The goal is the pressure that brings the volume per atom of MoSe2 (P6_3/mmc) to 18.6 Å³, with a tolerance of 0.1 Å³. The runs use PBE+D3(BJ) in VASP 6.6.1. For this question, the workflow performs runs at 0, 1, 2 and 4 GPa and at no intermediate setting.

The first run, at 0 GPa, gives 19.7 Å³. The current result is too high, and pressure lowers the volume per atom. The next run therefore uses 1 GPa and yields 19.4 Å³. A straight line through the last two runs reaches the target at about 3.7 GPa. The nearest available setting is 4 GPa, which gives 18.6 Å³. The target of 18.6 Å³ is met within the tolerance, so no further run is needed.

The following table collects every run from this report in the order of execution.

\begin{tabular}{lr}
\hline
pressure (GPa) & volume per atom (Å³) \\
\hline
0 & 19.7 \\
1 & 19.4 \\
4 & 18.6 \\
\hline
\end{tabular}